The aim here is to find the strain along [100] under uniaxial stress at which the volume per atom of SiO2 (rutile) reaches 7.849 Å³ within 0.005 Å³, using PBEsol calculations in Quantum ESPRESSO. Runs are available at -1, 0, +1 and +2 % and at no other settings, which means the setting in question can only be one of these.

Starting at 0 %, the calculation gives 7.812 Å³.

It is known that stretching a crystal usually gives it more volume. With the current value too low, this pointed the search toward +2 %, and the run there gave 7.881 Å³.

Drawing a straight line through the two most recent points puts the target at roughly +1.1 %, and the run at +1 %, the nearest available setting, yields 7.847 Å³.

Since the value is within the tolerance, the search ends at this run, having used three runs in total.

The table below lists every run described above, in the order in which it was carried out.

```json
[
  {"strain (%)": 0, "volume per atom (Å³)": 7.812},
  {"strain (%)": 2, "volume per atom (Å³)": 7.881},
  {"strain (%)": 1, "volume per atom (Å³)": 7.847}
]
```